This part looks for a crystal among 11 crystals that contain aluminium whose Young's modulus is 131.7 GPa, with a tolerance of 8.0 GPa. Candidates are calculated one after the other with PET-OMat-S, using UPET. The table below lists the formation energy of each candidate, taken from earlier calculations.

| candidate | structure | formation energy (eV/atom) |
|---|---|---|
| Y2Al3InN6 | C2/m | -1.005 |
| Sc7AlN8 | C2/m | -1.842 |
| Al3NiCu2 | P4/mmm | -0.353 |
| Al2Cu2Pt | R3m | -0.263 |
| TiNbAl3Ni3 | R3m | -0.429 |
| AlBAsN | Pmm2 | -0.206 |
| AlGaB2N4 | Pm | -0.722 |
| ScAlGa3InN6 | R3 | -0.731 |
| Al3As2P | I-4m2 | -0.524 |
| Y2ScAl2InN6 | C2/m | -1.123 |
| AlB2PN2 | P3m1 | -0.632 |

For crystals that contain aluminium, previous calculations suggest that a higher formation energy usually goes together with a smaller value of the Young's modulus. The search made use of this trend.

The search starts with AlGaB2N4, which gives 323.0 GPa. The value is too high. The next choice is therefore AlBAsN, which has a higher formation energy of -0.206 eV/atom, and its result is 130.2 GPa. This is within the tolerance of the target, so this crystal is the one that was looked for.